## Sr2HfTiO6 (Pmm2): setting the minimum direct gap by strain along [100] under uniaxial stress

At which strain along [100] under uniaxial stress does the minimum direct gap of Sr2HfTiO6 (Pmm2) reach 2.70 eV, within 0.01 eV? Calculations with PBEsol in GPAW 26.7.0 answer this. Sampling is restricted to 0, +0.75, +1.5 and +2.25 %, with nothing in between.

First run: 0 %, giving 2.74 eV. With the first run at a limit of the range and its value too high, the remaining choices all lie on one side. The run at +0.75 % yields 2.70 eV. This falls within the tolerance, so the search for 2.70 eV ends with two runs.